Which of these 12 crystals of space group R-3m has an elastic constant C12 of 70.2 GPa, within 4.0 GPa? The elastic constant C12 is calculated for one candidate at a time with PET-OMat-S+D3(BJ) in UPET.

Earlier calculations give the volume per atom for each candidate:

| candidate | volume per atom (Å³) |
|---|---|
| Cs4MnAs2Cl12 | 29.36 |
| Sc2Al2InN5 | 10.30 |
| Sc2AlInN4 | 10.85 |
| PbBi6Se10 | 28.34 |
| CsPt2Te3 | 32.07 |
| MgGa2Se4 | 24.10 |
| ScInCu2O4 | 13.31 |
| MgCl2 | 22.05 |
| AlP | 20.78 |
| HfGe5N8 | 10.65 |
| InAgCl4 | 23.51 |
| LuTaO4 | 10.87 |

We can use a trend seen before in crystals of space group R-3m: a larger volume per atom mostly comes with a lower elastic constant C12. It points to the next candidate.

First up is Sc2Al2InN5, with an elastic constant C12 of 129.1 GPa. That is above the target. A crystal with a larger volume per atom should help, so MgCl2 (22.05 Å³) is next, giving 19.0 GPa. The last result sits below the target. Next comes ScInCu2O4, with its smaller volume per atom of 13.31 Å³, and it gives 71.1 GPa. This crystal meets the target, and we stop.